## A target formation energy among crystals of space group P-42m

Which of 11 crystals of space group P-42m has a formation energy of −2.9764 eV/atom, within 0.1000 eV/atom? The formation energy is calculated for one candidate at a time with MACE-MPA-0 in MACE. From earlier calculations, the volume per atom of every candidate is already known:

<table>
<tr><th>candidate</th><th>volume per atom (Å³)</th></tr>
<tr><td>Ca2ZnCdO4</td><td>16.25</td></tr>
<tr><td>MgCd3Se2S2</td><td>27.43</td></tr>
<tr><td>NaSrLaTi4PbO12</td><td>12.13</td></tr>
<tr><td>AlGa2InP4</td><td>22.31</td></tr>
<tr><td>Si14GeSn</td><td>21.48</td></tr>
<tr><td>Zr2HfTiS8</td><td>20.31</td></tr>
<tr><td>Li7MnAs4</td><td>19.25</td></tr>
<tr><td>NaLaTi4Pb2O12</td><td>12.19</td></tr>
<tr><td>Al5Ga3Au4</td><td>18.95</td></tr>
<tr><td>Hf2TiNbO8</td><td>10.84</td></tr>
<tr><td>Si14GePb</td><td>21.66</td></tr>
</table>

The choice is guided by earlier results for crystals of space group P-42m. In these, the crystals with a larger volume per atom mostly also have a higher formation energy.

We start with Si14GeSn, which gives 0.0429 eV/atom.

The value exceeds the target, so a crystal with a smaller volume per atom comes next. For NaSrLaTi4PbO12, with 12.13 Å³, the result is −3.0237 eV/atom.

This crystal meets the target of −2.9764 eV/atom within the tolerance. The search ends here, after two runs.